InP (zinc blende): finding the share of P replaced by Sb that gives the wanted volume per atom

For InP (zinc blende), which share of P replaced by Sb gives a volume per atom of 29.604 Å³? A result within 0.500 Å³ counts. We find out with PBEsol in VASP. Keep the available settings in mind. They are 0, 25, 50, 75 and 100 %, and nothing in between.

The first try is at 25 %, and it gives 27.568 Å³. Too low. We do not yet know which way the setting should move. A second run at 50 % gives 29.801 Å³. That falls within the tolerance. We are done after two runs. Between the runs, interpolation gives about 47.8 % for exactly 29.604 Å³.